At which biaxial strain in the (001) plane does the volume per atom of NaVO2 (R-3m) come to 10.66 Å³, within 0.03 Å³? I used SevenNet-l3i5+D3(BJ) calculations in SevenNet 0.13.0 to find out. My runs can be set up at -1.5, 0, +1.5 and +3 % and nowhere else.

A first calculation at -1.5 % gives 10.45 Å³.

The current value is too low. From physics, stretching a crystal usually gives it more volume. The next setting is therefore +1.5 %, and there the value is 10.87 Å³.

Drawing a straight line through the last two points puts the target at about 0.0 %. At 0 %, the closest available setting, the result is 10.66 Å³.

With this result the search is finished, after three runs in total.